### Finding a target elastic constant C12 among crystals of space group R3m

Which of these 11 crystals of space group R3m reaches an elastic constant C12 of 54 GPa, to within 4 GPa? Candidates were calculated one by one, PBEsol in the unnamed code. Known mean nearest-neighbour distances from earlier calculations, per candidate:

| candidate | mean nearest-neighbour distance (Å) |
|---|---|
| Zn5Hg2Te6S | 2.60 |
| Hg5TeSeS3 | 2.59 |
| ZrSn2N4 | 2.11 |
| NaScNCl | 2.38 |
| Sc3GaInN5 | 2.21 |
| CdSnAsP | 2.53 |
| Ga7Sb2As2P3 | 2.43 |
| AgInTe2 | 2.74 |
| ZrTiGe | 2.54 |
| ZnGeN2 | 1.87 |
| MgPb3Te2Se2 | 3.00 |

The choice is guided by earlier results for crystals of space group R3m, where a larger mean nearest-neighbour distance mostly came with a lower elastic constant C12.

First candidate: AgInTe2, with an elastic constant C12 of 43 GPa.

Since the value is too low, a smaller mean nearest-neighbour distance is needed. Zn5Hg2Te6S, with 2.60 Å, gives 34 GPa.

For Zn5Hg2Te6S the value moved away from the target. The tendency with mean nearest-neighbour distance does not hold here. Since the value is too low, a smaller mean nearest-neighbour distance is needed. Ga7Sb2As2P3, with 2.43 Å, gives 40 GPa.

Fitting a line through the last two results gives a mean nearest-neighbour distance of roughly 2.03 Å. Of the remaining crystals, ZrSn2N4 comes closest with 2.11 Å, and gives 133 GPa.

From a straight-line estimate the target should lie at a mean nearest-neighbour distance of about 2.38 Å. Next is NaScNCl (2.38 Å), giving 55 GPa.

This crystal meets the target within the tolerance. Total: five runs.